At which biaxial strain in the (001) plane does the volume per atom of HfTiN2 (P4/mmm) come to 10.812 Å³, within 0.030 Å³? We answer this with revPBE calculations in GPAW 26.7.0. Runs are available at -1, 0, +1 and +2 % and at no other setting.

At 0 %, the first calculation yields 10.990 Å³. With the value too high, the study turns to the side that the physics favours, because stretching a crystal usually gives it more volume. It runs -1 % and obtains 10.821 Å³. With this the search reaches 10.812 Å³ within the tolerance and stops.